From a set of 13 point defects in crystals that contain silicon, a crystal with a substitution energy of 4.785 eV (tolerance 0.200 eV) is sought. The calculations are carried out with PBEsol in the unnamed plane-wave code, for one candidate at a time.

Previous calculations give the following values of the change in volume per atom for the candidates.

| candidate | crystal structure | defect | change in volume (%) |
|---|---|---|---|
| Mg2SiO4 | spinel | Sb-doped, cell of 56 atoms | 3.52 |
| PtIrSi2 | P2_1/m | As-doped, cell of 32 atoms | 0.75 |
| Si2GeSn | P-6m2 | Pb-doped, cell of 32 atoms | 0.55 |
| ZnCu2SiTe4 | I-42m | S-doped, cell of 32 atoms | −2.30 |
| Cd2SiGeO6 | R3 | Sb-doped, cell of 40 atoms | 4.46 |
| TiSi2Ge3N8 | Pm | C-doped, cell of 42 atoms | 0.86 |
| Sc4Ir7Si6 | Im-3m | Zr-doped, cell of 34 atoms | 0.20 |
| Fe11Si5 | Pm-3m | Mn-doped, cell of 32 atoms | 0.11 |
| Si5Ge3C2 | Cm | As-doped, cell of 30 atoms | −0.27 |
| Mo3Si5Ge | Fmm2 | Al-doped, cell of 27 atoms | 0.58 |
| HfTi3Si4 | Pm | Ta-doped, cell of 32 atoms | −0.87 |
| SiGe | zinc blende | Bi-doped, cell of 54 atoms | 1.47 |
| SiO2 | P1 | Sn-doped, cell of 48 atoms | 2.34 |

Previous results for point defects in crystals that contain silicon suggest that the substitution energy is mostly higher when the change in volume per atom is larger, and the candidates are chosen accordingly. For the first candidate, C-doped TiSi2Ge3N8, the calculation yields 3.592 eV. Too low. The search turns to Bi-doped SiGe, whose change in volume per atom of 1.47 % is larger, and finds 1.386 eV. With Bi-doped SiGe, the value departs from the target rather than approaching it, so the change in volume per atom cannot be the sole guide. The search is continued. With the value too low, Sb-doped Cd2SiGeO6 is chosen next for its larger change in volume per atom of 4.46 %. The calculation returns 4.817 eV. This lies within the tolerance around the target of 4.785 eV, so this crystal is the one sought. The search required three runs.